We search for the biaxial strain in the (001) plane that brings the density of ZnCd2Hg3Te3S3 (Cm) to 6.203 g/cm³ within 0.008 g/cm³, using PET-OMat-S in UPET. The setup permits calculations at -1, -0.5, 0, +0.5 and +1 % and at no other settings.

The first run, at 0 %, gives 6.245 g/cm³. The current result is too high, and stretching a crystal usually lowers its density. The search therefore tries +1 % next and obtains 6.162 g/cm³. The straight line through the two latest runs hits the target at about +0.51 %. We take +0.5 %, the nearest setting, and obtain 6.203 g/cm³. This lies within the tolerance around the target of 6.203 g/cm³, so the search stops after three runs.

All runs described so far appear in the table below in the order they were made.

```
strain (%),density (g/cm³)
0,6.245
1,6.162
0.5,6.203
```